Strain along [0001] under uniaxial stress needed to reach a target density in AlGePbH (P3m1)

The task is to find the strain along [0001] under uniaxial stress at which AlGePbH (P3m1) has a density of 7.03 g/cm³, to within 0.01 g/cm³. The calculations use PBEsol in GPAW. Keep in mind that runs exist only for -1.5, 0, +1.5 and +3 %, so the answer must be one of these settings.

A first calculation at 0 % yields 6.97 g/cm³. The value so far is too low. Since stretching a crystal usually lowers its density, the next setting to try is -1.5 %, which gives 7.03 g/cm³. The value is within the tolerance, which completes the search after two runs.